Minimum direct gap across crystals that contain germanium: finding a crystal with a set value

Among 10 crystals that contain germanium, we search for one with a minimum direct gap of 2.70 eV within 0.10 eV, calculating each candidate separately with PBE in the unnamed code. Before starting, we collect the mean nearest-neighbour distance of each candidate from earlier calculations in a table.

| candidate | mean nearest-neighbour distance (Å) |
|---|---|
| SiGeO4 (I-4) | 1.657 |
| Si5Ge (Amm2) | 2.371 |
| GeC (R-3m) | 1.791 |
| Si7Ge (Pmm2) | 2.373 |
| Si3Ge2 (Imm2) | 2.404 |
| ZrHfGe2O8 (Cm) | 1.938 |
| La2SiGeO7 (Cm) | 1.826 |
| GeF2 (Pnma) | 1.951 |
| HfTiGe2O6 (P4/mmm) | 2.113 |
| SiGe2SnO8 (P2/m) | 1.884 |

For crystals that contain germanium, a larger mean nearest-neighbour distance mostly goes with a smaller minimum direct gap, as earlier results show. We use this to choose. The first candidate is SiGeO4, whose minimum direct gap comes out as 4.66 eV. Too high, then. Next is GeF2, whose mean nearest-neighbour distance of 1.951 Å is larger, and it yields 4.06 eV. To bring the value down, HfTiGe2O6 is calculated (mean nearest-neighbour distance 2.113 Å, larger): 1.53 eV. Taken together, the results so far and the rule that guided the search place the wanted crystal at a mean nearest-neighbour distance between 1.951 Å and 2.113 Å. None of the untried candidates falls in that interval, so the search ends here without a match. The closest result was that of HfTiGe2O6, at 1.53 eV.